**Finding the right pressure for a target change in volume per atom of TiHgSbN (P3m1)**

At what pressure is the change in volume per atom of TiHgSbN (P3m1) equal to -6.295 %, within 0.500 %? We settle this with PBE calculations in VASP 6.6.1. Calculations can be done at 2, 4, 6 and 8 GPa and at no other settings.

Starting at 8 GPa, we obtain -15.185 %. We started at the edge of the range and landed too low. From here the search can only go one way, so we try 4 GPa. This gives -9.967 %.

Drawing a straight line through the last two results, we expect the target at about 1.2 GPa. At 2 GPa, the nearest setting we can use, the result is -6.011 %. This is within the tolerance, and no further runs are needed.